At which pressure does Y2GaInO6 (P-6m2) attain a band gap of 2.869 eV within 0.020 eV? I address this question with MS2 in VASP. The structures used here had been relaxed beforehand with PBEsol, a different method. Calculations were feasible at 0, 4, 8, 12 and 16 GPa and at no other setting.

I start at 0 GPa and obtain 2.618 eV. My first result, obtained at one limit of the settings, was below the target. With only one direction left to explore, I ran 8 GPa next and obtained 2.866 eV. This matches the target of 2.869 eV within the tolerance, so I stopped the search after two runs.